# Tuning the mean nearest-neighbour distance of ScInN2 (R-3m) through the biaxial strain in the (0001) plane

The question was at which biaxial strain in the (0001) plane the mean nearest-neighbour distance of ScInN2 (R-3m) reached 2.286 Å, within 0.002 Å. We answered it with PBEsol calculations in GPAW. We could run the calculations at 0, +1.2, +2.4 and +3.6 % and at no other settings.

We started at +1.2 %. The result was 2.273 Å. We had a value that was too low. The physics was clear: stretching a crystal usually moves its atoms apart. So +2.4 % came next. Its result was 2.287 Å.

That fell within the tolerance. No further run was needed. The runs, interpolated, put exactly 2.286 Å at about +2.31 %.